## Biaxial strain in the (111) plane as a means to set the maximum zone-centre phonon frequency without LO shift of Si3N4 (I-43d)

PBE calculations with VASP 6.6.1 locate the biaxial strain in the (111) plane giving Si3N4 (I-43d) a maximum zone-centre phonon frequency without LO shift of 922.76 cm⁻¹ (tolerance 2.00 cm⁻¹). Calculations are available only at -1.5, -1, -0.5 and 0 %.

A first calculation at 0 % yields 906.38 cm⁻¹.

An end setting was tried first, and its result fell below the target. Settings on one side are left, so -1 % is run next, yielding 927.36 cm⁻¹.

With the target enclosed by -1 % and 0 %, the next run is at -0.5 %. The result is 916.31 cm⁻¹.

No setting meets the target of 922.76 cm⁻¹. It lies between the results for the neighbours -1 % and -0.5 %, both outside tolerance. -1 % comes closest, at 927.36 cm⁻¹, and a straight line between the two gives about -0.79 %.